This part searches for a value of the strain along [100] under uniaxial stress that brings the band gap of Si2N2O (Cmc2_1) to 5.3 eV. Results within 0.1 eV count as a match. The method is PBE, and the program is CP2K. The set of possible settings is -2, -1, 0, +1 and +2 %, and no others can be run.

At 0 %, the first run gives 5.6 eV. This is too high. One result is not enough to tell which way to change the setting. I therefore tried -1 %, which gives 5.7 eV. Following a straight line through the last two points, the target lies near +3.0 %. The next run is therefore at +2 %. It gives 5.3 eV. This is within the tolerance. The search is complete.

The next table summarizes the runs. Each row is one run, in the order it was made.

```
strain (%)	band gap (eV)
0	5.6
-1	5.7
2	5.3
```